Volume per atom of SrTiO3 (cubic perovskite) and the biaxial strain in the (001) plane required for a given value

Which biaxial strain in the (001) plane gives SrTiO3 (cubic perovskite) a volume per atom of 11.652 Å³, to a tolerance of 0.030 Å³? Runs with PET-OMAD-S in UPET 0.3.1 settle the question. The settings open to calculation are restricted to -1.6, -0.8, 0, +0.8 and +1.6 %.

A first run at +1.6 % gives 12.042 Å³. The last value was too high, and stretching a crystal usually gives it more volume. Accordingly, +0.8 % is tried next and yields 11.905 Å³. From the last two runs, a linear estimate puts the target at about −0.68 %. At −0.8 %, the nearest setting to this, the result is 11.640 Å³. This falls within the tolerance of the target, so the search ends.